Using revTPSS in VASP, the minimum direct gap was computed candidate by candidate to find, among 12 crystals that contain aluminium, one at 0.46 eV within 0.10 eV. Prior to these calculations, the structures were relaxed with r2SCAN.

The mean atomic mass, already known for every candidate, is listed in the following table.

| candidate | mean atomic mass (u) |
|---|---|
| AlCuO2 (R-3m) | 30.6 |
| AlN (wurtzite) | 20.5 |
| Al4SbAsP2 (R3m) | 45.8 |
| Sc3AlInN5 (Imm2) | 34.7 |
| Sc2AlInN4 (I-4m2) | 36.0 |
| AlGa4Sb5 (Imm2) | 91.5 |
| AlCuO2 (P6_3/mmc) | 30.6 |
| Sc2AlInO6 (P-6m2) | 32.8 |
| NbAlSiGeO8 (I-4m2) | 29.0 |
| Al5As2P2N (R3m) | 36.1 |
| Al6PN5 (Cm) | 21.9 |
| Sc5AlInN7 (Cm) | 33.2 |

The selection relied on a trend observed earlier for crystals that contain aluminium: where the mean atomic mass was higher, the minimum direct gap was mostly smaller. The first candidate was Sc2AlInN4, with a calculated minimum direct gap of 1.57 eV. This result was too high, so a crystal with a higher mean atomic mass was taken next: Al4SbAsP2, with 45.8 u, gave 0.91 eV. As the result was too high, AlGa4Sb5 followed, with a higher mean atomic mass of 91.5 u. It gave 0.42 eV. This crystal was therefore identified as the one sought, and the search ended after three runs.